We look for the biaxial strain in the (001) plane that brings the density of ZrNb2Pb3O9 (Cmmm) to 8.240 g/cm³, to within 0.010 g/cm³, calculating with r2SCAN in the unnamed code. Calculations were possible only at 0, +0.8, +1.6 and +2.4 %.

We start at 0 %, which gives 8.421 g/cm³.

The value so far is too high. Since stretching a crystal usually lowers its density, the next setting should lie on the side that corrects this, so we try +0.8 %, which gives 8.330 g/cm³.

From the last two runs, a linear estimate gives about +1.59 %. We take the nearest available setting, +1.6 %, and obtain 8.239 g/cm³.

With this result inside the tolerance, we can stop the search.